The aim is to find, among 11 films that contain arsenic, a crystal whose electron affinity equals 3.6 eV to within 0.1 eV. Candidates are evaluated successively by LAK calculations with VASP. The crystal structures were relaxed beforehand with PBE.

Previously calculated values of the band gap are available for all candidates and are reported in the table that follows.

```
candidate         crystal structure                    film  band gap (eV)
Ga2SbAs(11-20)                 P3m1                  10.6 Å           1.08
Al2Ga2InAs5(010)                 Cm                   8.2 Å           1.61
Al2AsP(11-20)                  P3m1                   5.9 Å           1.53
RbAsF6(11-20)                   R-3                  11.7 Å           5.88
AlGa2As3(100)                 I-4m2                   4.1 Å           2.01
Al3Ga2As5(11-20)                R3m                   8.1 Å           1.61
AlGaIn2As4(010)                  Cm                   8.4 Å           1.58
Al5SbAs3P(11-20)                R3m                   8.2 Å           1.38
In3AsP2(100)                  I-4m2                   8.5 Å           1.55
AlBAs2(11-20)                     –  9 Å, As at the surface           0.85
AlAs(110)               zinc blende                   4.1 Å           2.41
```

Within films that contain arsenic, a larger band gap has mostly been found together with a smaller electron affinity in previous results, and this observation informs which candidate is examined next. Calculation of the electron affinity of Ga2SbAs(11-20), the first candidate, gives 3.9 eV. This result is too high, so a crystal with a larger band gap is chosen next: AlAs(110), with a band gap of 2.41 eV. It gives 3.5 eV. This crystal is therefore the one sought, and the search ends after two runs.